This section searches for the biaxial strain in the (100) plane that gives TiWO5 (Cc) a density of 6.05 g/cm³, with a tolerance of 0.01 g/cm³. All runs use PBE, as implemented in VASP. The available settings are limited to 0, +0.8, +1.6 and +2.4 %.

The search begins at +1.6 %, with a result of 6.12 g/cm³.

The value so far is too high. Since stretching a crystal usually lowers its density, the next setting is +2.4 %, which gives 6.05 g/cm³.

The target value 6.05 g/cm³ is reached within the tolerance, which ends the search.